A search was made for the biaxial strain in the (0001) plane that brought the volume per atom of GaN (wurtzite) to 11.61 Å³, within 0.03 Å³, using calculations with PET-OMat-S in UPET 0.3.1. Runs were possible only at the following settings: -1.5, -0.75, 0, +0.75 and +1.5 %.

The initial setting was 0 %, for which 11.75 Å³ was obtained.

The current value was too high, and because stretching a crystal usually gives it more volume, the search turned to the side this implied. At −0.75 % the result was 11.61 Å³.

This met the target of 11.61 Å³ within the tolerance, and no further runs were made.